This section searches 13 crystals of four elements for a volume per atom of 11.54 Å³, with a tolerance of 0.30 Å³. Each candidate is calculated in turn with PBE+U using VASP 6.6.1.

For all candidates, the mean atomic mass is already available, as listed below.

```
candidate	structure	mean atomic mass (u)
NaScVO4	Pmc2_1	26
Cd2FeAsO6	Cmc2_1	45
BaLaMnO4	Aem2	56
CaMn4Co3O12	Im-3	31
Ta2VFeO8	Imm2	50
Mg2V2CrO8	Cmce	25
LuBi2ClO4	P4/mmm	87
Cs2NaNi3F12	C2/m	38
EuRhBC	P4_1	69
Ba2MnSn2O7	P-42_1m	57
Ba2Al6FeO12	R-3	33
Cs3VGe2O7	C2/c	54
NaVGe3O8	P-1	32
```

Within crystals of four elements, earlier results link a higher mean atomic mass to a larger volume per atom in most cases. The candidates are chosen accordingly.

The search starts with Ba2MnSn2O7, whose volume per atom comes out as 19.16 Å³. To bring the value down, the next candidate is Mg2V2CrO8, with a lower mean atomic mass of 25 u. Its result is 11.68 Å³. This crystal fulfils the condition, which concludes the search.